Screening of crystals that contain iron for density of states near the Fermi level

The search seeks, among 9 crystals that contain iron, one with a density of states near the Fermi level of 1.01 states/eV per atom to within 0.02 states/eV per atom, calculating each candidate in turn with PBEsol in VASP. For each candidate, the mean nearest-neighbour distance from earlier calculations is as follows.

| candidate | structure | mean nearest-neighbour distance (Å) |
|---|---|---|
| FeW3 | R-3m | 2.6689 |
| ScNbFe2Mo2 | Imm2 | 2.6048 |
| Fe2As | P4/nmm | 2.3608 |
| LaFe2SbO6 | R32 | 2.0174 |
| FeNiB2 | Imma | 1.9338 |
| MnFe6CoPt2 | P4mm | 2.4767 |
| TiFe3N | Pm-3m | 2.0048 |
| Mn3FeNi3Pt | P-4m2 | 2.5154 |
| MnFeCoNi5 | Pmmm | 2.4457 |

The choice is guided by earlier results for crystals that contain iron, in which the density of states near the Fermi level is mostly higher where the mean nearest-neighbour distance is larger. ScNbFe2Mo2 is taken first and gives 1.06 states/eV per atom. Too high, so the search turns to a smaller mean nearest-neighbour distance, choosing Mn3FeNi3Pt (2.5154 Å), which gives 1.02 states/eV per atom. This crystal meets the criterion, and the search concludes after two runs.